**Selection from crystals of space group C2 by band gap**

Among 11 crystals of space group C2, one with a band gap of 3.675 eV to within 0.200 eV was sought. Candidates were calculated one at a time with PBE in ABINIT. Before these calculations, the structures had been relaxed with PBEsol.

Each candidate's mean atomic mass, known before the search, is shown below.

| candidate | mean atomic mass (u) |
|---|---|
| Si3CO8 | 18.69 |
| WSi3O8 | 33.01 |
| Al2B3N5 | 15.64 |
| SiO2 | 20.03 |
| Ti2GaSeS2 | 51.42 |
| LuScSi2O7 | 35.28 |
| Ta3Si2Ge4 | 98.84 |
| Hg6TeSe3S2 | 136.01 |
| Si2SnO6 | 30.10 |
| SiC3O8 | 16.01 |
| Zn6TeSe3S2 | 68.41 |

The choice of candidates was guided by earlier results for crystals of space group C2, in which those with a higher mean atomic mass mostly show a smaller band gap. The search opens with Si3CO8, whose band gap comes out at 5.982 eV. The value lies above the target. The search therefore moves to Ti2GaSeS2, whose mean atomic mass of 51.42 u is higher, and obtains 0.000 eV. Joining the last two results by a straight line gives an estimated mean atomic mass of about 31.31 u, and Si2SnO6, with 30.10 u, is the closest candidate left. Its result is 3.391 eV. Since the value is below the target, the next choice is SiO2, whose mean atomic mass is lower at 20.03 u. The result is 5.748 eV. Based on the results so far and the rule guiding the search, the sought crystal should have a mean atomic mass between 20.03 u and 30.10 u. None of the untried candidates falls in this interval, so the search ended without a match after four runs. The closest result was that of Si2SnO6, at 3.391 eV.